The question is which of 11 crystals of space group I-42d that contain sulfur reaches a heat capacity at 300 K of 23.13 J/(K·mol of atoms), with a tolerance of 0.10 J/(K·mol of atoms). PBEsol calculations in VASP test one candidate at a time.

Earlier calculations supply the volume per atom for all candidates, which are listed here.

```
candidate  volume per atom (Å³)
AgGaS2                    20.92
InAgS2                    23.85
GaCuS2                    18.28
LiGaS2                    19.70
CuInS2                    20.78
GeS2                      23.35
AlAgS2                    20.67
CuBS2                     13.78
AlCuS2                    18.07
SiS2                      21.65
Mg2TeS                    27.39
```

Within crystals of space group I-42d that contain sulfur, volume per atom and heat capacity at 300 K mostly rise together in earlier results, with a larger volume per atom giving a higher heat capacity at 300 K. This guides which candidate comes next.

1. The search starts with GaCuS2, which gives 22.53 J/(K·mol of atoms).
2. That is too low, so a crystal with a larger volume per atom comes next: LiGaS2, with 19.70 Å³. It gives 21.75 J/(K·mol of atoms).
3. LiGaS2 goes the wrong way, which shows that volume per atom is not all that matters. The search continues from here. Since the value is too low, InAgS2 follows, with its larger volume per atom of 23.85 Å³. The result is 23.14 J/(K·mol of atoms).

This crystal is the one that was looked for, so the search ends here.